## Looking among crystals that contain aluminium for a given volume per atom

To find a crystal with a volume per atom of 10.0 Å³, within 0.6 Å³, among 13 crystals that contain aluminium, we calculate the volume per atom of the candidates one by one, with PET-OMat-S in UPET. We already know the mean atomic mass of all candidates, as follows.

| candidate | structure | mean atomic mass (u) |
|---|---|---|
| AlPt3 | I4/mcm | 153 |
| Mn6AlNiC2 | P4/mmm | 44 |
| Al7Cu3Ir2Ru2 | P4mm | 69 |
| Al3GaIn2SbAs5 | Cm | 73 |
| Al9CdFeMo | P-6m2 | 42 |
| AlGaIn2N4 | P-42m | 48 |
| Al3GaSbAs3 | R3m | 62 |
| AlFe3O6 | R3 | 29 |
| Al2InAs2N | Imm2 | 55 |
| Al3GaBiAs3 | R3m | 73 |
| Al8Sb3As4N | P3m1 | 56 |
| YAl4N5 | C2/m | 27 |
| La2AlRuO6 | I4/m | 50 |

For crystals that contain aluminium, earlier results suggest that where the mean atomic mass is higher, the volume per atom is mostly larger as well. That points us toward the next candidate.

First we calculate Al3GaBiAs3 and obtain 25.9 Å³.

We are above the target, so we move to a lower mean atomic mass and take YAl4N5 (27 u). The result is 9.9 Å³.

With this crystal the target of 10.0 Å³ is met, and the search ends after two runs.